The goal was to find, among 12 crystals that contain cobalt, a crystal with a mean nearest-neighbour distance of 2.3538 Å, give or take 0.0100 Å. Candidates were calculated one by one with PET-OMat-S in UPET.

The table gives the mean atomic mass of each candidate, known in advance.

```
candidate   structure  mean atomic mass (u)
CoNiCuIr         Pmm2                 93.35
CoCu3           Fm-3m                 62.39
Mn2Fe3Co3        R-3m                 56.78
CoCu2Ag          R-3m                 73.47
Co4NiCu5           Cm                 61.22
Co3Ge2          P-6m2                 64.41
ZrCo6Si5Ge       P6mm                 50.61
CoAuSn2            R3                123.33
Co3AuSn4         C2/m                106.08
CoNiMoSi6        Imm2                 42.45
CoO         rock salt                 37.47
Co7Cu            Cmm2                 59.51
```

Among crystals that contain cobalt, a higher mean atomic mass had mostly gone together with a larger mean nearest-neighbour distance in earlier results. The search made use of this.

First came Co3AuSn4, and its mean nearest-neighbour distance turned out to be 2.5899 Å.

Since the value was above the target, Co7Cu was tried next, with a lower mean atomic mass of 59.51 u. The result was 2.4686 Å.

That was too high, so the next candidate had a lower mean atomic mass: CoO, with 37.47 u. It gave 2.1447 Å.

A linear estimate from the last two results pointed to a mean atomic mass of roughly 51.70 u. The closest candidate left was ZrCo6Si5Ge (50.61 u), which gave 2.3789 Å.

According to a linear estimate, the target corresponded to a mean atomic mass of about 49.20 u. The best match left was CoNiMoSi6, at 42.45 u, giving 2.3586 Å.

This was the crystal in question, since its value lay within the tolerance of the target.